Hunting through crystals that contain carbon for a target density

I had 10 crystals that contain carbon and wanted one with a density of 15.56 g/cm³, give or take 0.20 g/cm³. Using r2SCAN+rVV10 in VASP, I calculated the density for one candidate after another.

Here is the mean atomic mass of each candidate, known in advance:

| candidate | mean atomic mass (u) |
|---|---|
| SiC (zinc blende) | 20.05 |
| WC (WC type) | 97.93 |
| CeCr2Si2C (P4/mmm) | 52.05 |
| H4C (I-42m) | 3.21 |
| H4C (P-42_1c) | 3.21 |
| SiC (wurtzite) | 20.05 |
| ZrC (NiAs type) | 51.62 |
| SiC (P6_3mc) | 20.05 |
| ZrC (rock salt) | 51.62 |
| H4C (I-43m) | 3.21 |

Earlier results for crystals that contain carbon show that those with a higher mean atomic mass mostly have a higher density, and I used this to guide my choice.

1. First up is H4C (I-42m), with a density of 0.61 g/cm³.
2. Since the value is too low, I chose WC, with a mean atomic mass of 97.93 u, which is higher. The result is 15.61 g/cm³.

This crystal fits the target of 15.56 g/cm³, and I stopped there after two runs.